We have been determining, by calculation with r2SCAN+D3(BJ)-ATM in the unnamed plane-wave code, which number of layers gives LuYCl6 (C2) an ionisation energy of 8.50 eV to within 0.01 eV. The calculations could only be carried out at 1, 2, 3 and 4 layers, so the answer has to be read from these settings.

The first run, at 2 layers, gave 8.60 eV.

The result lay too high. To learn which way to move, we ran a second calculation at 4 layers, giving 8.50 eV. Since this is within the tolerance, the search was complete.